Aim of this series: pick out, from 9 crystals of space group I-42m, a crystal with a maximum zone-centre phonon frequency without LO shift of 723.4 cm⁻¹ within 20.0 cm⁻¹, calculating one candidate at a time with PBE in Quantum ESPRESSO 7.5.

The mean nearest-neighbour distance of each candidate was already known from earlier calculations:

```
candidate   mean nearest-neighbour distance (Å)
RbZr2InO6                                2.1973
Zr2HfTiO8                                1.9884
TiTl2CdTe4                               2.8838
GaInTl2Se4                               2.7211
Mg2ZnCdS4                                2.4171
Na3NbO8                                  1.7678
MgZn3O4                                  1.9908
Hf3TiO8                                  1.9830
Cs3NbO8                                  1.9304
```

The next candidate was chosen using earlier results for crystals of space group I-42m, in which a larger mean nearest-neighbour distance mostly came with a lower maximum zone-centre phonon frequency without LO shift.

Run 1 was on Na3NbO8. The maximum zone-centre phonon frequency without LO shift came to 872.4 cm⁻¹.

Result too high. Moved to a larger mean nearest-neighbour distance with MgZn3O4 (1.9908 Å): 518.1 cm⁻¹.

Linear estimate from the last two results: target at a mean nearest-neighbour distance of about 1.8616 Å. Closest remaining candidate was Cs3NbO8 (1.9304 Å). Result: 878.0 cm⁻¹.

To bring the value down toward the target, a larger mean nearest-neighbour distance was tried: Zr2HfTiO8, at 1.9884 Å, which gave 725.0 cm⁻¹.

The value fell within the tolerance, so the search ended with this crystal.